One at a time, candidates from 11 films with (010) faces are calculated with PBEsol in VASP, until one shows an electron affinity of 1.888 eV within 0.090 eV.

The table below lists the band gap of every candidate, taken from earlier calculations.

| candidate | crystal structure | film | band gap (eV) |
|---|---|---|---|
| CaH2(010) | Pnma | 3.5 Å | 3.2 |
| NaLiSb2Se4(010) | Cm | 8.6 Å | 0.4 |
| Ge2TeS(010) | Cm | 9.9 Å | 0.5 |
| Ag2O3(010) | Fdd2 | 9.6 Å | 0.1 |
| AlGa2In2As5(010) | Cm | 8.2 Å | 1.1 |
| SiGe5(010) | Imm2 | 12.0 Å, H-capped | 0.7 |
| AlIn4As2P3(010) | Cm | 6.2 Å | 0.5 |
| CdSb(010) | Pbca | 8.3 Å | 0.6 |
| ScAlN2(010) | Cm | 5.1 Å | 1.8 |
| SrCaSn(010) | Pnma | 10.3 Å | 0.3 |
| MgPbS2(010) | Pmmn | 11.4 Å | 1.5 |

The choice is guided by a trend seen in earlier results for films with (010) faces: those with a larger band gap mostly show a smaller electron affinity.

First, NaLiSb2Se4(010) is calculated. Its electron affinity is 4.547 eV.

To bring the value down, a crystal with a larger band gap is chosen: ScAlN2(010), at 1.8 eV. It gives 2.455 eV.

The result is above the target. The next candidate, CaH2(010), has a larger band gap of 3.2 eV and gives 1.870 eV.

This crystal is the one that was looked for, so the search ends after three runs.